Which of 11 films that contain cadmium has a minimum direct gap of 2.099 eV, within 0.060 eV? We calculate the minimum direct gap one candidate at a time with LDA in GPAW 26.7.0.

We start from the mean nearest-neighbour distance of each candidate, which earlier calculations provide. These values appear in the table below.

```
candidate        crystal structure                     film  mean nearest-neighbour distance (Å)
Cd3Te2Se(10-10)                  –  12 Å, Se at the surface                                2.663
Cd3TeSe2(10-10)                  –  11 Å, Te at the surface                                2.601
ZnCd2SeS2(010)                  Cm                    6.0 Å                                2.343
CdF2(110)                 fluorite                    5.6 Å                                2.246
CdHgTeS(11-20)                P3m1                    4.3 Å                                2.490
Cd3Se2S(10-10)                   –   11 Å, S at the surface                                2.499
CdSe(10-10)               wurtzite                    3.7 Å                                2.529
Zn2CdSe3(11-20)               P3m1                    8.1 Å                                2.400
ZnCdPF(11-20)                P-6m2                    4.0 Å                                2.241
CdTe(10-10)                      –  12 Å, Te at the surface                                2.737
Cd3Te2S(10-10)                   –   12 Å, S at the surface                                2.613
```

Earlier results for films that contain cadmium suggest a rule of thumb. If the mean nearest-neighbour distance is larger, the minimum direct gap is mostly smaller, and this steers the search.

1. We start with CdTe(10-10), which gives 1.164 eV.
2. The value falls short, and CdSe(10-10) (mean nearest-neighbour distance 2.529 Å, which is smaller) comes next, giving 1.636 eV.
3. A straight line through the last two results puts the target at a mean nearest-neighbour distance of about 2.325 Å. Of the crystals left, ZnCd2SeS2(010) comes nearest, with 2.343 Å. It gives 1.708 eV.
4. Too low, so we pick CdF2(110), with a smaller mean nearest-neighbour distance of 2.246 Å, and get 3.037 eV.

The search ends here without a match. The results so far and the search rule place the wanted crystal at a mean nearest-neighbour distance between 2.246 Å and 2.343 Å, but none of the untried candidates falls in that range. The closest result is that of ZnCd2SeS2(010), at 1.708 eV.